We look for the share of Ga replaced by Al at which Ga2In2SeS3 (single layer) has a band gap of 2.435 eV. A deviation of up to 0.010 eV is accepted. The calculations use r2SCAN in VASP 6.6.1. Calculations are available only at 0, 25, 50, 75 and 100 %.

At 0 %, the first run gives 2.299 eV. The first run was made at a setting at one end of the range, and its value was too low, so only settings on one side remain. The next run therefore uses 25 %, which gives 2.378 eV. Drawing a straight line through the last two results gives about 43 % for the target. The nearest setting available is 50 %. It yields 2.438 eV. The result lies within the tolerance. The search took three runs in total.